I want to find the strain along [001] under uniaxial stress at which ZnSiN2 (Pna2_1) has a volume per atom of 9.98 Å³, to within 0.01 Å³. The runs use LDA in VASP. Runs are possible only at the following settings: -3, -2, -1 and 0 %.

I start at 0 %, which gives 10.04 Å³. The value so far is too high. Since stretching a crystal usually gives it more volume, the next run moves to −1 %, which gives 9.98 Å³. The result is within the tolerance, so no further runs are needed. The search took two runs in total.